To find the biaxial strain in the (100) plane at which AgAu3Pd4 (C2/m) has a density of 14.663 g/cm³, within 0.020 g/cm³, a series of EAM calculations was run in LAMMPS. Runs can be performed at -1.5, 0, +1.5 and +3 %, and at no settings in between.

The search begins at 0 %, with a result of 14.775 g/cm³.

At this point the result is too high. It is known that stretching a crystal usually lowers its density. This points the search toward +1.5 %, where the value is 14.650 g/cm³.

This meets the target of 14.663 g/cm³ within the tolerance, so the search stops after two runs.